The task is to find the biaxial strain in the (100) plane that gives Al2GaP3 (I-4m2) a mean nearest-neighbour distance of 2.3662 Å within 0.0020 Å. Each run is an LDA calculation in GPAW. Runs are restricted to the following settings: -2, -1, 0, +1 and +2 %.

The first run, at +1 %, gives 2.3599 Å. So far the value is too low. The next setting follows from the fact that stretching a crystal usually moves its atoms apart, which points to +2 %. Its result is 2.3658 Å. With this result inside the tolerance, the search is complete after two runs.